### A crystal with the wanted shear modulus among crystals that contain scandium

Which of these 11 crystals that contain scandium has a shear modulus of 41 GPa, within 4 GPa? The shear modulus is calculated with PET-OMAD-S in UPET, one candidate at a time.

From earlier calculations, the candidates have the following values of mean nearest-neighbour distance:

\begin{tabular}{lrr}
\hline
candidate & structure & mean nearest-neighbour distance (Å) \\
\hline
ScAl2N3 & I-4m2 & 1.9410 \\
ScZr3B2C4 & Amm2 & 1.7953 \\
Sc3Ga2InN6 & Cm & 2.1635 \\
LaLu4Sc3S12 & Pm & 2.5847 \\
Sc2AlGa2N5 & I-4m2 & 1.9754 \\
YScCu2 & Heusler & 2.8780 \\
Sc2AlNi3 & P-3m1 & 2.5804 \\
Sc3Au2Pt & P-3m1 & 2.8354 \\
YSc3Al3In2N9 & P31m & 2.1480 \\
YSc2InN4 & I-4m2 & 2.2346 \\
ScTaC2 & Fd-3m & 2.2320 \\
\hline
\end{tabular}

For crystals that contain scandium, earlier results point to a rule: a larger mean nearest-neighbour distance usually means a lower shear modulus. That guides the choice of candidates.

1. Starting with Sc3Ga2InN6, we get 116 GPa.
2. Since that is too high, we pick Sc3Au2Pt, whose mean nearest-neighbour distance is larger at 2.8354 Å. Its result is 42 GPa.

This crystal is the one we were after, and the search ends.